I search 11 silver-doped crystals for a change in volume per atom of 2.74 %, within 0.10 %. Each candidate gets its own PBEsol calculation in GPAW.

Here is the distance to the site's neighbours for each candidate, as known from earlier calculations.

| candidate | crystal structure | defect | mean distance to neighbours (Å) |
|---|---|---|---|
| Mg4H7F | Amm2 | Ag-doped, cell of 24 atoms | 1.9262 |
| Cd3TeSe2 | P6_3mc | Ag-doped, cell of 36 atoms | 2.6128 |
| MgS | NiAs type | Ag-doped, cell of 36 atoms | 2.6443 |
| ZnCdSeS | Pmm2 | Ag-doped, cell of 32 atoms | 2.5203 |
| HfPdSi | Pnma | Ag-doped, cell of 24 atoms | 2.8350 |
| CsCoCl3 | P6_3/mmc | Ag-doped, cell of 30 atoms | 2.6539 |
| Cu3Pt | Cu3Au type | Ag-doped, cell of 32 atoms | 2.6590 |
| SiO2 | I4_1/amd | Ag-doped, cell of 30 atoms | 1.9829 |
| Cs2NaAlCl6 | Fm-3m | Ag-doped, cell of 40 atoms | 2.7204 |
| Li5Tl2 | R-3m | Ag-doped, cell of 28 atoms | 3.0266 |
| Al2Cu | I4/mcm | Ag-doped, cell of 24 atoms | 2.6237 |

The choice follows a trend from earlier results for silver-doped crystals: a larger distance to the site's neighbours mostly comes with a smaller change in volume per atom.

My first calculation is for Ag-doped Li5Tl2 and gives -1.41 %. That is too low, so I take a crystal with a smaller distance to the site's neighbours next: Ag-doped ZnCdSeS, whose distance to the site's neighbours is 2.5203 Å. It gives -0.79 %. Since the result lies below the target, I pick Ag-doped Mg4H7F, whose distance to the site's neighbours is smaller at 1.9262 Å. It gives 2.78 %. This lies within the tolerance, so the search ends with this crystal after three runs.